Selecting among crystals that contain lanthanum by bulk modulus

Among 8 crystals that contain lanthanum, we want the one whose bulk modulus lies within 3.0 GPa of 136.2 GPa. We calculate the bulk modulus for one candidate at a time with AM05, using VASP.

The table below lists the volume per atom of each candidate, taken from earlier calculations.

| candidate | volume per atom (Å³) |
|---|---|
| LaB6 (Pm-3m) | 10.1 |
| LaP (rock salt) | 26.8 |
| La3SnO (Pm-3m) | 24.9 |
| La3ZrO (Pm-3m) | 25.1 |
| La2Be3P4 (P-6m2) | 21.7 |
| LaO (rock salt) | 16.5 |
| LaN (rock salt) | 18.1 |
| LaS (rock salt) | 24.5 |

In earlier results for crystals that contain lanthanum, candidates with a larger volume per atom mostly showed a lower bulk modulus. That trend guides the selection here. Starting with LaB6, we obtain 180.0 GPa. That is above the target, so the next candidate should have a larger volume per atom: LaO, whose volume per atom is 16.5 Å³. It gives 137.1 GPa. That meets the requirement, and this crystal is the one the search was after. The search took two runs.